## How to screen crystals of space group R-3 that contain germanium for a target shear modulus

This search goes through 12 crystals of space group R-3 that contain germanium to find one with a shear modulus of 29.42 GPa, within 3.00 GPa. The shear modulus is calculated with MACE-MPA-0 in MACE, one candidate at a time.

Here is the mean nearest-neighbour distance of every candidate, taken from earlier calculations:

| candidate | mean nearest-neighbour distance (Å) |
|---|---|
| FeNiGe2O6 | 1.931 |
| MgGeSe3 | 2.605 |
| Cd4SiGeSn2O12 | 1.969 |
| ZnGeSe3 | 2.454 |
| Hg2GePbO6 | 2.038 |
| ZnGeO3 | 1.924 |
| GePbB2O6 | 1.559 |
| Cd2SiGeO6 | 1.926 |
| ZnGeCl6 | 2.368 |
| MgGeS3 | 2.422 |
| Ge | 2.505 |
| InAgGe2O6 | 2.021 |

Among crystals of space group R-3 that contain germanium, those with a larger mean nearest-neighbour distance have mostly shown a lower shear modulus in earlier results. That rule guides the choice here. First on the list is Cd4SiGeSn2O12, which gives a shear modulus of 79.15 GPa. The value lies above the target. A crystal with a larger mean nearest-neighbour distance is therefore next: Ge, whose mean nearest-neighbour distance is 2.505 Å. It gives 31.34 GPa. This crystal matches the target, which ends the search after two runs.